At which pressure does the heat capacity at 300 K of YB2 (P6/mmm) reach 17.36 J/(K·mol of atoms), within 0.04 J/(K·mol of atoms)? I answer this question with calculations using PBEsol in VASP 6.6.1. Calculations are available only at the following settings: 0, 4, 8 and 12 GPa.

A first calculation at 4 GPa yields 17.94 J/(K·mol of atoms). The value is above the target, and a single run does not show which way to go. A second calculation at 12 GPa gives 17.38 J/(K·mol of atoms). This meets the target of 17.36 J/(K·mol of atoms) within the tolerance, which concludes the search.